Which of 9 crystals that contain molybdenum has a maximum zone-centre phonon frequency without LO shift of 380.64 cm⁻¹, within 10.00 cm⁻¹? The maximum zone-centre phonon frequency without LO shift is calculated one candidate at a time with MACE-MPA-0 in MACE 0.3.16.

The following table gives the volume per atom of every candidate. The values come from earlier calculations.

```
candidate   structure  volume per atom (Å³)
HfMo3N4          C2/m                 10.64
TiMo3N4          P2/m                  9.96
CrMo2N3           R-3                  9.45
NbMo2Si5Ge         Cm                 14.12
WMoB2           I-4m2                 10.47
AgMo             R-3m                 16.46
MoSiGe           C2/m                 14.49
WMo7N8          P-6m2                  9.94
Ta2Mo2CN3        P3m1                 10.74
```

Earlier data on crystals that contain molybdenum show a trend. A larger volume per atom mostly comes with a lower maximum zone-centre phonon frequency without LO shift. The first candidate is HfMo3N4. Its maximum zone-centre phonon frequency without LO shift comes out at 577.43 cm⁻¹. Too high. Next is MoSiGe, whose volume per atom is larger at 14.49 Å³. The result is 368.72 cm⁻¹. Linear estimate: a volume per atom of about 14.27 Å³. Nearest candidate left: NbMo2Si5Ge, with 14.12 Å³. Result: 387.09 cm⁻¹. This crystal is the one that was looked for.